# Search over strain along [001] under uniaxial stress for a chosen transverse strain of PbTiO3 (P4mm)

For PbTiO3 (P4mm) we search for the strain along [001] under uniaxial stress that gives a transverse strain of -0.120 % within 0.020 %. Each run is a PBEsol calculation in VASP. Runs are possible only at -1, -0.5, +0.5 and +1 %.

At +1 % the result is -0.230 %. The current result is too low. It helps to recall that a crystal that is stretched in one direction usually shrinks across it. Following that, we moved to -0.5 %, with a result of 0.087 %. Drawing a straight line through the last two points puts the target near +0.48 %. So we go to +0.5 %, which gives -0.125 %. That is within the tolerance, so the search ends here.